**Matching a wanted shear modulus within crystals with the Heusler structure that contain ruthenium: a computational search**

We search 11 crystals with the Heusler structure that contain ruthenium for one with a shear modulus of 44 GPa (to within 2 GPa), calculating candidates one by one with PET-OMAD-S in UPET 0.3.1. Earlier calculations give the formation energy of each candidate, listed below.

| candidate | formation energy (eV/atom) |
|---|---|
| RuWSi2 | -0.269 |
| Ga2IrRu | -0.423 |
| NbAlRu2 | -0.638 |
| TiTaRu2 | -0.539 |
| TiNbRu2 | -0.457 |
| TiAlRu2 | -0.770 |
| RuWGe2 | 0.081 |
| LiAl2Ru | -0.465 |
| AlRu2Mo | -0.309 |
| LiCd2Ru | 0.092 |
| LiGa2Ru | -0.343 |

In earlier results for crystals with the Heusler structure that contain ruthenium, candidates with a higher formation energy were mostly those with a lower shear modulus. This informs which one we try next.

Our first calculation, for Ga2IrRu, yields 93 GPa. To bring the value down, the search moves to a higher formation energy and takes RuWGe2 (0.081 eV/atom), which gives 57 GPa. The result is above the target. Next is LiCd2Ru, with a higher formation energy of 0.092 eV/atom, giving 35 GPa. The search ends without a hit. Going by the results so far and the rule we followed, the formation energy of the wanted crystal should lie between 0.081 eV/atom and 0.092 eV/atom. None of the untried candidates meets this. For reference, the nearest result was 35 GPa, for LiCd2Ru.